This search determines the pressure that gives MoSe2 (P6_3/mmc) a band gap of 0.80 eV within 0.01 eV. Each run is an LDA calculation in Quantum ESPRESSO. The crystal structures were relaxed with r2SCAN+D3(BJ) before these calculations. The available settings are limited to 0, 1, 2 and 3 GPa.

The first run, at 2 GPa, gives 0.66 eV. A second run at 3 GPa is needed to establish the direction, since the first value is too low. It gives 0.61 eV. A linear estimate based on the last two runs gives roughly −0.8 GPa. The next run uses 0 GPa, nearest to that, and yields 0.79 eV. This run is within the tolerance. No further settings are tried.